Screening crystals that contain tungsten for a chosen formation energy

Which of 9 crystals that contain tungsten has a formation energy of 0.0920 eV/atom, within 0.0200 eV/atom? The formation energy is calculated with PET-MAD-S 1.6 in UPET, one candidate at a time. Known values of mean atomic mass for the candidates:

```
candidate	structure	mean atomic mass (u)
VWSi4	C2/m	58
AgIr2W	P4/mmm	169
TaWN2	P-6m2	98
NbW7	P2/m	172
V2WC3	P-62c	54
WMoSiGe3	Cm	88
WMoSiC	P3m1	80
W2MoGe6	C222	100
ReW4	C2/m	184
```

In earlier results for crystals that contain tungsten, mean atomic mass and formation energy mostly rise together, a higher mean atomic mass coming with a higher formation energy. The next candidate is chosen accordingly.

1. The search starts with WMoSiGe3: −0.0624 eV/atom.
2. That is too low, so a crystal with a higher mean atomic mass comes next: W2MoGe6, with 100 u. It gives 0.0831 eV/atom.

The search therefore ends here with the crystal sought.